Matching a target longitudinal speed of sound within crystals of four elements

I look for a longitudinal speed of sound of 4.379 km/s, within 0.200 km/s, among 13 crystals of four elements. Each candidate is calculated separately with PET-OMAD-S in UPET.

Known mean atomic mass for all candidates:

```
candidate   structure  mean atomic mass (u)
Ta2Nb3WC6        C2/m                    75
ZrPt3Si3Ge         Pm                   104
ZrMo3C2N2       P-3m1                    54
GaCu2BS4          I-4                    42
B3AsPN           P3m1                    25
Hf4Mo2CN5       P-3m1                    82
GaInSbN          Pmm2                    80
InCu3Rh2O6       C2/m                    51
NaTlSb2Te4       C2/m                   123
AlGa2In2N5       C222                    47
HfAg2MoO6         R-3                    59
AlGaSbAs          R3m                    73
Al2GaAs2N       I-4m2                    48
```

Previous results for crystals of four elements link mean atomic mass and longitudinal speed of sound. Those with a higher mean atomic mass mostly have a lower longitudinal speed of sound, and I choose on that basis.

The first calculation, for B3AsPN, gives 8.947 km/s. That is above the target. Next is Hf4Mo2CN5, with a higher mean atomic mass of 82 u. Result: 5.974 km/s. A linear estimate gives a mean atomic mass of about 113 u. Among the remaining candidates, ZrPt3Si3Ge is closest with 104 u. It gives 4.394 km/s. That matches 4.379 km/s, so the search ends here.